### Formation energy across crystals that contain magnesium: progress toward a match

We have been working through 12 crystals that contain magnesium to find one with a formation energy of -1.7417 eV/atom, within 0.0700 eV/atom, by calculating the formation energy of each candidate in turn with SevenNet-0 in SevenNet 0.13.0.

For each of the candidates, the volume per atom is available from previous calculations, as shown below.

| candidate | structure | volume per atom (Å³) |
|---|---|---|
| MgZnGe4O10 | Amm2 | 11.1 |
| CaMg2Sn2S5 | I4/mmm | 22.4 |
| MgSb2O6 | P-42_1m | 12.0 |
| MgZn3Se4 | Pm-3m | 19.9 |
| MgZnSi2O6 | I222 | 14.4 |
| MgCdSe2 | R-3m | 22.4 |
| MgPdO2 | Pmna | 12.5 |
| MgZnS2 | R3m | 21.6 |
| MgAl4CdO8 | F-43m | 10.3 |
| Sr2MgTeO6 | P4/mmm | 13.3 |
| Mg3Cd3SeS5 | Pmm2 | 20.0 |
| MgZnSi4O10 | Amm2 | 9.8 |

The selection was guided by the trend seen earlier for crystals that contain magnesium, in which a larger volume per atom mostly comes with a higher formation energy.

The search opened with MgPdO2, which gave -1.4941 eV/atom.

That was higher than wanted, so the search continued with MgAl4CdO8, which has a smaller volume per atom at 10.3 Å³. Its result was -2.7224 eV/atom.

Drawing a straight line through the two most recent results points to a volume per atom of roughly 12.1 Å³. Among the candidates left, MgSb2O6 lies closest, at 12.0 Å³, and its calculation returned -1.6799 eV/atom.

The search therefore stopped with this crystal as the one being looked for.